# Finding the share of In replaced by Ga that gives InTe (I4/mcm) a chosen volume per atom

We want the volume per atom of InTe (I4/mcm) to come to 28.8 Å³, give or take 0.2 Å³, by changing the share of In replaced by Ga. Each run is a calculation with LDA in SIESTA 5.4.2. Only the following settings are available for runs: 0, 25, 50, 75 and 100 %.

The run at 50 % comes first and gives 27.8 Å³. This is too low, and one run cannot tell us which way to go. A second run at 100 % gives 25.8 Å³. If the value changes linearly, the target lies at about 25 %. So we take 25 %, the nearest setting, and find 28.7 Å³. The value falls within the tolerance, so no further runs are needed. In all, the search took three runs.